For GeSiC2 (P3m1), the biaxial strain in the (0001) plane is sought at which the volume per atom comes to 11.4 Å³, with a tolerance of 0.1 Å³. Each run is an LDA calculation in SIESTA 5.4.2. Calculations are available only at -1, 0, +1 and +2 %.

At 0 %, the starting point, the value is 11.0 Å³. So far the value is too low. It is known that stretching a crystal usually gives it more volume. The next run accordingly used +1 % and obtained 11.2 Å³. A straight line through the previous two results crosses the target at about +2.0 %. Taking the nearest available setting, +2 %, yields 11.4 Å³. The value falls within the tolerance, which ends the search after three runs.